Finding the pressure that gives La2CoPdSi4 (Amm2) the wanted lattice parameter a

I want to find the pressure at which La2CoPdSi4 (Amm2) has a lattice parameter a of 6.263 Å, to within 0.010 Å. The runs use PBEsol in VASP. Runs are possible only at the following settings: 0, 4, 8 and 16 GPa.

At 0 GPa the result is 6.514 Å. So far the result is too high. It is known that pressure usually shortens the lattice parameters. That points to 8 GPa as the next setting, and it gives 6.379 Å. Linearly, the last two runs point to about 14.9 GPa. The run at 16 GPa, as close as the settings allow, gives 6.264 Å. This meets the target of 6.263 Å within the tolerance, which ends the search.

The runs described so far are listed below in the order in which they were done.

| pressure (GPa) | a (Å) |
|---|---|
| 0 | 6.514 |
| 8 | 6.379 |
| 16 | 6.264 |